For LaIrSi3 (I4mm), we seek the biaxial strain in the (110) plane at which the density comes to 7.69 g/cm³ within 0.01 g/cm³, using vdW-DF-cx calculations in SIESTA. Calculations are available only at -2.25, -1.5, -0.75 and 0 %, so the answer must be chosen from these settings.

Starting at -1.5 % gives 7.76 g/cm³.

The value so far is too high. Since stretching a crystal usually lowers its density, the next run uses -0.75 %, which gives 7.69 g/cm³.

The result is within the tolerance, which ends the search after two runs.